Using SevenNet-l3i5+D3(BJ) in SevenNet, candidates from 14 sheets that contain gallium are calculated one after the other until one has an energy above the bulk within 0.01 J/m² of 0.89 J/m².

Known mean nearest-neighbour distances of the candidates, taken from earlier calculations:

| candidate | form | mean nearest-neighbour distance (Å) |
|---|---|---|
| GaGeTe | 2 layers | 2.52 |
| Ga4In2SeS5 | single layer | 2.40 |
| GaIn3S4 | single layer | 2.46 |
| MgAlGaS4 | 2 layers | 2.34 |
| GaBiCS | single layer | 2.18 |
| Ga3In3Se4S2 | single layer | 2.49 |
| ScGaO3 | 4 layers | 1.92 |
| Ga6TeSe5 | single layer | 2.48 |
| GaSe | 2 layers | 2.46 |
| GaS | single layer | 2.34 |
| GaIn3Te2Se2 | single layer | 2.65 |
| GaIn5Se4S2 | single layer | 2.57 |
| Ga3SeS2 | 2 layers | 2.36 |
| GaInSe2 | 2 layers | 2.57 |

Within sheets that contain gallium, earlier results mostly pair a larger mean nearest-neighbour distance with a lower energy above the bulk. The selection follows this.

1. Starting with GaIn3S4, the result is 0.26 J/m².
2. Since this falls short, a candidate with a smaller mean nearest-neighbour distance is chosen: GaBiCS (2.18 Å), which returns 0.36 J/m².
3. Too low. Next is ScGaO3, which has a smaller mean nearest-neighbour distance (1.92 Å), giving 0.89 J/m².

Found it. This crystal meets the tolerance after three runs.